Question: which of 8 crystals that contain gallium has a band gap of 0.421 eV, within 0.080 eV? We calculate the band gap one candidate at a time, using PBE in VASP.

The table below shows the formation energy for each candidate. These values come from earlier calculations.

| candidate | formation energy (eV/atom) |
|---|---|
| Ga4As3P (P3m1) | -0.34 |
| V3Mn3Ga2N2 (P-4m2) | -0.48 |
| Lu2AlGaO6 (Cm) | -2.92 |
| BaGa2B2 (I4/mmm) | 0.28 |
| AlGa4InN6 (Cm) | -0.51 |
| Ga4Sb3As (P3m1) | -0.17 |
| LuGa2InO6 (Cm) | -2.15 |
| ScGaGe (P6_3/mmc) | -0.40 |

In earlier results for crystals that contain gallium, candidates whose formation energy is higher mostly have a band gap that is smaller. We rely on this when choosing.

For BaGa2B2, the first candidate, we get 0.000 eV.

Since the value is too low, we look for a lower formation energy. Ga4Sb3As has -0.17 eV/atom. It gives 0.000 eV.

Too low. We move to a lower formation energy and try AlGa4InN6 (-0.51 eV/atom). The result is 1.529 eV.

Drawing a straight line through the last two results gives a formation energy of about -0.26 eV/atom. We pick Ga4As3P, whose formation energy of -0.34 eV/atom is closest. It gives 0.424 eV.

This is the crystal the search was after. It took four runs to find it.